At what thickness of a film with (10-11) faces does the band gap of LiNbO3 (R-3) reach 3.61 eV, to within 0.01 eV? This question is addressed here by calculations with rev-vdW-DF2 in CP2K 2026.2. The geometries were not optimised in this step, having previously been relaxed with PBE. The set of settings at which calculations were possible is limited to 4.3, 8.7, 13 and 17.3 Å.

A first run is made at 17.3 Å, giving 3.66 eV.

A value that is too high at an extreme setting leaves only one direction open. Accordingly, 8.7 Å was examined next, and it gave 3.61 eV. The result is therefore within the tolerance, and the search concludes.